Finding the wanted electron affinity among films with (110) faces

The task is to find, among 12 films with (110) faces, a crystal with an electron affinity of 1.8 eV, to within 0.1 eV. Each candidate is calculated separately with HSE06@PBE in GPAW. Structure relaxation was done separately, with PBE, before these runs. Previous calculations provide the band gap of each candidate. The table lists them.

| candidate | crystal structure | film | band gap (eV) |
|---|---|---|---|
| InAgS2(110) | I-42d | 6.3 Å | 2.463 |
| MgSnP2(110) | I-42d | 4.2 Å | 2.231 |
| CdTe(110) | – | 9 Å, Te at the surface | 2.013 |
| CdS(110) | zinc blende | 8.4 Å | 2.490 |
| BaSe(110) | rock salt | 4.7 Å | 3.236 |
| SiO2(110) | C222_1 | 13.2 Å | 3.473 |
| Na4H3F(110) | P4/mmm | 12.0 Å | 4.338 |
| Cs2PtBr6(110) | – | 8 Å, Br at the surface | 2.749 |
| ZrHfO4(110) | I4_1/a | 5.4 Å | 4.774 |
| CsTlICl(110) | P4mm | 14.1 Å | 3.706 |
| ZnSiP2(110) | I-42d | 9.6 Å | 1.667 |
| Hg3TeS2(110) | – | 7 Å, S at the surface | 0.752 |

For films with (110) faces, earlier results link a larger band gap to a smaller electron affinity in most cases. The choice of candidates follows this rule.

Starting with InAgS2(110), we get 4.2 eV. The value is too high. Na4H3F(110), with a larger band gap of 4.338 eV, comes next and gives 0.8 eV. The last two results, joined by a straight line, point to a band gap near 3.787 eV. Running CsTlICl(110), whose band gap of 3.706 eV is the nearest among those left, gives 1.8 eV. The search ends with this crystal, which meets the target after three runs.